The aim here is to find the biaxial strain in the (11-20) plane at which the density of Mn2AsP2 (P6_3/mmc) reaches 6.21 g/cm³, within 0.01 g/cm³. This is done with calculations using rev-vdW-DF2 in VASP 6.6.1. It should be kept in mind that runs are possible only at 0, +0.75, +1.5 and +2.25 %.

At 0 %, the first calculation gives 6.35 g/cm³. Because stretching a crystal usually lowers its density, and the value at this point is too high, it makes sense to move to +0.75 %. This run gave 6.29 g/cm³. From the last two runs, a straight line would reach the target near +1.75 %. Since the nearest available setting is +1.5 %, the next run uses it and gives 6.23 g/cm³. The direction was right, but the step was not large enough, so +2.25 % is tried next and gives 6.16 g/cm³. In the end, no setting meets the tolerance. The target of 6.21 g/cm³ is bracketed by the neighbouring settings +1.5 % and +2.25 %, of which +1.5 % is closer, giving 6.23 g/cm³. If the result changes linearly between them, the target would be reached at about +1.71 %.

The table below lists all the runs described above, in the order in which they were made.

| strain (%) | density (g/cm³) |
|---|---|
| 0 | 6.35 |
| 0.75 | 6.29 |
| 1.5 | 6.23 |
| 2.25 | 6.16 |